Which share of Ge replaced by Zr gives the wanted transverse speed of sound for Si3Ge3N8 (R-3m)

Target: a transverse speed of sound of 6.13 km/s for Si3Ge3N8 (R-3m), within 0.10 km/s. The setting to vary is the share of Ge replaced by Zr. All runs use PET-OMat-S in UPET 0.3.1. The search is limited to 0, 33.3, 66.7 and 100 %. Runs cannot be made at any other setting.

The search starts at 33.3 %. The result is 5.61 km/s. The result lies below the target. A second setting is needed to see the trend. At 100 %, the value is 3.44 km/s. The target lies the other way. The next setting is 0 %. It yields 6.14 km/s. That is close enough to 6.13 km/s. No further runs are needed. Interpolated between the runs, the value would be exactly 6.13 km/s at about 0.6 %.